**Finding the pressure that gives AgCl (rock salt) the wanted Poisson's ratio**

This search concerns AgCl (rock salt). We want the pressure at which its Poisson's ratio is 0.4522, within 0.0010. All runs use PBEsol in Quantum ESPRESSO. Only the settings 0, 2, 4 and 6 GPa can be used for the runs.

We start at 0 GPa. The result is 0.4343. The result of the first run, at an end setting, is too low. This leaves settings on one side only. So 2 GPa is the next choice. It gives 0.4437. A straight line through the last two points crosses the target near 3.8 GPa. The closest setting we can run is 4 GPa. It gives 0.4519. This lies within the tolerance. The search took three runs.